The aim is to identify, among 11 crystals that contain gallium, a crystal whose effective hole mass is 0.669 mₑ within 0.020 mₑ. Candidates are calculated sequentially with WC, using Quantum ESPRESSO 7.5. Geometries were taken from a prior relaxation with PBEsol.

The table below lists the band gap of each candidate, taken from earlier calculations.

| candidate | structure | band gap (eV) |
|---|---|---|
| ScGaO3 | R3m | 2.05 |
| GaInN2 | R-3m | 0.46 |
| YGaO3 | R3c | 3.76 |
| YGaN2 | R-3m | 1.45 |
| ScGaN2 | R-3m | 1.38 |
| GaBN2 | P3m1 | 3.31 |
| Al3Ga2InAs3P3 | P1 | 0.99 |
| YGa4InN6 | P3m1 | 0.71 |
| NaGa2AgSe4 | I-4 | 0.86 |
| Al3GaSb4 | I-42m | 0.77 |
| Ga2AsP | P-4m2 | 0.99 |

For crystals that contain gallium, earlier results indicate that the effective hole mass is mostly larger where the band gap is larger. This trend is used to select the next candidate. The first calculation, for Al3GaSb4, gives 0.138 mₑ. The result is too low. The next candidate therefore has a larger band gap: YGaN2, at 1.45 eV, which gives 0.671 mₑ. The result agrees with the target of 0.669 mₑ within the tolerance, and this crystal is therefore the one that was sought.